The task is to find, among 11 crystals that contain mercury, one whose volume per atom is 26.7 Å³, within 0.5 Å³. Candidates are calculated one after another with PBEsol in VASP. The table below gives the known mean atomic mass of every candidate.

| candidate | mean atomic mass (u) |
|---|---|
| Sc2Hg3Sb4 (P-43m) | 130.97 |
| HgSnTeS (R3m) | 119.74 |
| CuHg2P (Cmcm) | 123.92 |
| AlGaHgSe2 (C2/m) | 91.05 |
| CuAgHgSiSe4 (I-4) | 89.50 |
| Be2CdHgS4 (P3m1) | 57.41 |
| KNdMgHg (F-43m) | 102.06 |
| K2HgF4 (I4/mmm) | 50.68 |
| Zn5HgTe5S (Cm) | 99.80 |
| Zn3HgTe2S2 (P3m1) | 89.51 |
| Hg4TeS3 (P3m1) | 128.27 |

Earlier results for crystals that contain mercury show that those with a higher mean atomic mass mostly have a larger volume per atom. We use this to guide the choice.

1. First up is KNdMgHg, which gives 30.6 Å³.
2. The last value is too high. A lower mean atomic mass points to CuAgHgSiSe4, at 89.50 u, which gives 23.6 Å³.
3. From the last two results, a linear estimate places the target at a mean atomic mass of about 95.06 u. Among the candidates left, AlGaHgSe2 with 91.05 u is nearest. It gives 26.5 Å³.

At 26.5 Å³, the result for AlGaHgSe2 meets the target of 26.7 Å³. In total we needed three runs.